# Targeting a given maximum zone-centre phonon frequency without LO shift within crystals of space group Im-3m

To find a crystal with a maximum zone-centre phonon frequency without LO shift of 284.11 cm⁻¹ within 3.00 cm⁻¹ among 11 crystals of space group Im-3m, candidates are calculated one after another with SevenNet-l3i5 in SevenNet. For all candidates, the mean atomic mass is available beforehand:

```
candidate	mean atomic mass (u)
Fe7Ru	61.5
Ti3Ni5	54.6
Fe5Mo3	70.9
RuW7	173.5
Ni7Ru	64.0
Ti3Co5	54.8
Rh3Ru5	101.8
Co7Ru	64.2
Al7Pd3	50.8
Cd7Pd3	110.6
Ti3Ru5	81.1
```

Within crystals of space group Im-3m, those with a higher mean atomic mass have mostly shown a lower maximum zone-centre phonon frequency without LO shift in earlier results, and the selection follows this rule.

Calculation starts with Rh3Ru5, whose maximum zone-centre phonon frequency without LO shift comes out at 210.93 cm⁻¹. Since the result falls short of the target, the next choice is Al7Pd3, whose mean atomic mass of 50.8 u is lower. It yields 384.56 cm⁻¹. A straight line through the last two results puts the target at a mean atomic mass of about 80.3 u. Of the remaining candidates, Ti3Ru5 comes nearest with 81.1 u and gives 248.74 cm⁻¹. The last two results, taken along a straight line, suggest a mean atomic mass of roughly 73.2 u. Among the candidates left, Fe5Mo3 with 70.9 u is the closest match and gives 285.41 cm⁻¹. The search therefore ends here, with this crystal as the one sought.